### La3TiAl2O9 (P4/mmm): strain along [110] under uniaxial stress required for a given uniaxial stress

We seek the strain along [110] under uniaxial stress that brings the uniaxial stress of La3TiAl2O9 (P4/mmm) to 2.513 GPa, within 0.500 GPa, using PET-OMat-S calculations in UPET 0.3.1. Restriction: the setting is limited to -2, -1, +1 and +2 %.

Run 1 (-1 %): -2.755 GPa. Result so far: too low. Known relation: more stretching needs more tensile stress. Next setting accordingly: +2 %. Value: 5.219 GPa. The last two runs, joined by a straight line, put the target near +1.0 %. Run at +1 %, the closest available: 2.675 GPa. 2.675 GPa at +1 % is within the tolerance. Search finished after three runs.

Summary of runs in the sequence carried out:

| strain (%) | uniaxial stress (GPa) |
|---|---|
| -1 | -2.755 |
| 2 | 5.219 |
| 1 | 2.675 |